The question here is which of 16 films with (11-20) faces that contain tin has a work function of 4.365 eV, within 0.040 eV. The work function is calculated with PBEsol in GPAW, one candidate at a time. For reference, these are the mean nearest-neighbour distances of the candidates, known from earlier calculations:

<table>
<tr><th>candidate</th><th>crystal structure</th><th>film</th><th>mean nearest-neighbour distance (Å)</th></tr>
<tr><td>InAuPdSn(11-20)</td><td>P3m1</td><td>6.3 Å</td><td>2.69</td></tr>
<tr><td>Ba3Au8Sn7(11-20)</td><td>–</td><td>8 Å, Au at the surface</td><td>2.93</td></tr>
<tr><td>CdSnTe2(11-20)</td><td>R-3m</td><td>6.5 Å</td><td>2.90</td></tr>
<tr><td>SnPb2Se3(11-20)</td><td>P-3m1</td><td>6.4 Å</td><td>2.88</td></tr>
<tr><td>BaSn5(11-20)</td><td>P6/mmm</td><td>10.7 Å</td><td>3.10</td></tr>
<tr><td>HfSn(11-20)</td><td>–</td><td>8 Å, Hf at the surface</td><td>2.97</td></tr>
<tr><td>Si4Ge2SnC3(11-20)</td><td>P3m1</td><td>6.9 Å</td><td>1.98</td></tr>
<tr><td>Al5Cu7Sn2(11-20)</td><td>–</td><td>10 Å, Sn at the surface</td><td>2.50</td></tr>
<tr><td>Si2GeSnC2(11-20)</td><td>P3m1</td><td>7.0 Å</td><td>1.98</td></tr>
<tr><td>BaGa4Sn(11-20)</td><td>P3m1</td><td>4.8 Å</td><td>2.77</td></tr>
<tr><td>GeSnSb2(11-20)</td><td>R3m</td><td>9.7 Å</td><td>2.72</td></tr>
<tr><td>Sn2PbSe3(11-20)</td><td>P-3m1</td><td>6.4 Å</td><td>2.88</td></tr>
<tr><td>AuPdSn2(11-20)</td><td>P-3m1</td><td>4.2 Å</td><td>2.69</td></tr>
<tr><td>NiAuPdSn(11-20)</td><td>P3m1</td><td>8.0 Å</td><td>2.50</td></tr>
<tr><td>SnGeSiC(11-20)</td><td>R3m</td><td>11.2 Å</td><td>2.06</td></tr>
<tr><td>LiSn2As2(11-20)</td><td>–</td><td>8 Å, Sn at the surface</td><td>2.66</td></tr>
</table>

Among films with (11-20) faces that contain tin, a larger mean nearest-neighbour distance has mostly gone with a smaller work function in earlier results. That helped decide which candidate to try. The first calculation, for HfSn(11-20), gave 3.728 eV. Since the result is below the target, I moved to a smaller mean nearest-neighbour distance and took Al5Cu7Sn2(11-20) (2.50 Å), which gave 4.358 eV. That matches the target of 4.365 eV within the tolerance, so this is the crystal I was looking for. It took two runs to find it.